We determine the thickness of a film with (110) faces at which the density of states near the Fermi level of YAl (CsCl type) reaches 1.128 states/eV per atom to within 0.030 states/eV per atom, using LDA calculations in CP2K. The search is restricted to the discrete settings 7.6, 10.1, 12.6 and 15.1 Å.

An initial run at 10.1 Å yields 0.579 states/eV per atom. As the result lies below the target and the direction of change is not yet known, a second calculation is carried out at 15.1 Å. It gives 0.483 states/eV per atom. The last step went the wrong way, so 7.6 Å, on the other side, is tried next, returning 1.116 states/eV per atom. As this matches 1.128 states/eV per atom within the tolerance, the procedure is complete after three runs.